Among 17 crystals of space group R-3m, we seek one whose volume per atom equals 19.977 Å³ within 0.800 Å³. The volume per atom is computed with PET-OMat-S in UPET 0.3.1, for a single candidate per run. For every candidate, the mean atomic mass is known beforehand. It is given in the following table.

```
candidate,mean atomic mass (u)
Ti2Al3,35
NbSnH4,36
CrW4,157
Ti2Fe4GeC,50
CdNiO2,51
Ag2SeS,82
FeCoPt2,126
Na4HgAs2,63
ZnBe6Ni,22
HfPbH6,49
Ga3AlN4,37
Ta2Mo3,130
NaYbTe2,113
NaAuBr2,95
MgPbSe2,97
Ti5Co,50
LaIr3,179
```

Earlier results for crystals of space group R-3m show that those with a higher mean atomic mass mostly have a larger volume per atom. This guides the choice of the next candidate.

1. We start with NaAuBr2 and obtain a volume per atom of 26.160 Å³.
2. That is too high, so a crystal with a lower mean atomic mass is next: CdNiO2, with a mean atomic mass of 51 u. It gives 11.386 Å³.
3. Linear estimate from the last two points: a mean atomic mass of about 77 u. The closest remaining candidate is Ag2SeS, at 82 u, and it yields 19.645 Å³.

This crystal is therefore the one we were looking for, and the search ends after three runs.